Selecting from crystals with the half-Heusler structure by longitudinal speed of sound

We searched 9 crystals with the half-Heusler structure for a longitudinal speed of sound of 6.1 km/s within 0.1 km/s, calculating one candidate at a time with PBEsol in VASP 6.6.1.

Each candidate's mean nearest-neighbour distance, from earlier calculations:

\begin{tabular}{lr}
\hline
candidate & mean nearest-neighbour distance (Å) \\
\hline
LiAgS & 2.55 \\
HfRuTe & 2.69 \\
AlCuGe & 2.52 \\
NbRuAs & 2.56 \\
ZrCoAs & 2.50 \\
YRuBi & 2.85 \\
TiIrAs & 2.54 \\
MgCuBi & 2.74 \\
LiZnN & 2.10 \\
\hline
\end{tabular}

For crystals with the half-Heusler structure, earlier results mostly pair a larger mean nearest-neighbour distance with a lower longitudinal speed of sound, and this guides the search.

The search begins with LiZnN, at 7.1 km/s.

Since the value is too high, we pick AlCuGe with its larger mean nearest-neighbour distance (2.52 Å) and obtain 4.4 km/s.

Below the target, hence ZrCoAs next, whose mean nearest-neighbour distance of 2.50 Å is smaller. Result: 6.1 km/s.

That matches 6.1 km/s within tolerance, and this crystal is the one looked for, found after three runs.